Searching crystals that contain zirconium for a target formation energy

One candidate at a time, PBE calculations in VASP give the formation energy of 10 crystals that contain zirconium, until one reaches −1.51 eV/atom within 0.10 eV/atom.

Previous calculations supply the following values of mean nearest-neighbour distance:

```
candidate           mean nearest-neighbour distance (Å)
Zr2HfNi3 (Amm2)                                    2.65
Zr2SiGeTe8 (Pmmm)                                  2.80
NaLaZr2O6 (Imm2)                                   2.16
BaCaZr2O6 (I-42m)                                  2.22
Zr2HfCrN4 (P4mm)                                   2.16
Zr2HfC3 (P-3m1)                                    2.34
ZrHf2CN2 (I4/mmm)                                  2.28
ZrVSnC (Pmm2)                                      2.23
ZrIr3 (Cu3Au type)                                 2.81
Ca2ZrSnO6 (Pmm2)                                   2.11
```

The choice of candidate follows a pattern seen earlier for crystals that contain zirconium. Where the mean nearest-neighbour distance is larger, the formation energy is mostly higher as well.

For NaLaZr2O6, calculated first, the result is −3.21 eV/atom. To raise the result, we choose Zr2HfC3, whose mean nearest-neighbour distance of 2.34 Å is larger. The calculation gives −0.95 eV/atom. The last two results, joined by a straight line, reach the target at a mean nearest-neighbour distance of about 2.30 Å. Next comes ZrHf2CN2, the closest left at 2.28 Å, which gives −1.53 eV/atom. With a value this close to the target of −1.51 eV/atom, this crystal is the answer, found after three runs.